The target is an ionisation energy of 6.717 eV ± 0.100 eV. Among 14 films that contain tin, candidates are calculated one by one using PBEsol (VASP 6.6.1). From earlier calculations, the candidates have the following band gaps:

```
candidate	crystal structure	film	band gap (eV)
Ge3Sn(001)	C2/m	7.1 Å, H-capped	0.858
Ca2SnO4(100)	Pbam	8.6 Å	1.746
Cs2SnCl6(110)	Fm-3m	14.6 Å	2.644
Mg2SnO4(010)	Pbam	14.7 Å	2.999
SnPb4Se5(010)	R-3m	4.3 Å	1.321
Sr2SnO4(110)	Cmce	10.4 Å	2.217
Mg3ZnSn2O6(100)	–	13 Å, Sn at the surface	1.712
SnPbTeSe(11-20)	R3m	4.4 Å	1.061
GeSnPCl(11-20)	R3m	7.8 Å	0.431
Sn4PbSe5(110)	I4/mmm	9.0 Å	0.178
BaSrSnO4(001)	–	13 Å, Sr at the surface	2.613
Ba2Sn(010)	Pnma	11.1 Å	0.220
SnO2(100)	–	12 Å, O at the surface	1.471
Ge4SnTe5(010)	Cm	8.4 Å	0.472
```

Earlier results for films that contain tin show that a larger band gap mostly accompanies a higher ionisation energy. This trend guides the choice of candidates. The first candidate, Sn4PbSe5(110), gives an ionisation energy of 4.083 eV. The result is too low. Next is a crystal with a larger band gap: Mg3ZnSn2O6(100), with 1.712 eV. It gives 5.032 eV. The last value lies below the target. Moving to a larger band gap, Mg2SnO4(010) (2.999 eV) is calculated, and 6.734 eV is obtained. This crystal is therefore identified as the one sought, and no further candidates are examined.